Among 12 films with (11-20) faces, we searched for one with an electron affinity of 3.194 eV to within 0.100 eV. Each candidate was calculated in turn with HSE03 as implemented in VASP 6.6.1. All structures were first relaxed with PBEsol, a method other than the one used here. The band gap of each candidate is known from earlier calculations and is listed below.

```json
[
  {"candidate": "In3SbAs2(11-20)", "crystal structure": "P3m1", "film": "6.6 Å", "band gap (eV)": 0.68},
  {"candidate": "CdHgSeS(11-20)", "crystal structure": "R3m", "film": "8.5 Å", "band gap (eV)": 1.70},
  {"candidate": "ScN(11-20)", "crystal structure": "P6_3/mmc", "film": "5.5 Å", "band gap (eV)": 1.68},
  {"candidate": "Mg3Bi2(11-20)", "crystal structure": "P-3m1", "film": "4.7 Å", "band gap (eV)": 1.26},
  {"candidate": "Y2ScAlO6(11-20)", "crystal structure": "P-6m2", "film": "7.0 Å", "band gap (eV)": 4.33},
  {"candidate": "Al4GaP5(11-20)", "crystal structure": "R3m", "film": "7.7 Å", "band gap (eV)": 1.85},
  {"candidate": "Pb4SeS3(11-20)", "crystal structure": "R-3m", "film": "4.2 Å", "band gap (eV)": 2.15},
  {"candidate": "Al4InP5(11-20)", "crystal structure": "R3m", "film": "7.8 Å", "band gap (eV)": 1.87},
  {"candidate": "MgZn3O4(11-20)", "crystal structure": "P3m1", "film": "8.1 Å", "band gap (eV)": 3.07},
  {"candidate": "SrCaAl4Si4(11-20)", "crystal structure": "–", "film": "8 Å, Ca at the surface", "band gap (eV)": 0.82},
  {"candidate": "Ag6TeO6(11-20)", "crystal structure": "R-3", "film": "10.3 Å", "band gap (eV)": 1.13},
  {"candidate": "Mg2BrCl3(11-20)", "crystal structure": "P-6m2", "film": "8.6 Å", "band gap (eV)": 4.13}
]
```

Among films with (11-20) faces, a larger band gap mostly goes with a smaller electron affinity, according to earlier results. We use this to guide the search. We started with MgZn3O4(11-20), which gave 3.751 eV. Since the value was above the target, we chose a crystal with a larger band gap. The choice was Mg2BrCl3(11-20), at 4.13 eV, which gave 3.232 eV. It is therefore the crystal that was looked for. The search required two runs.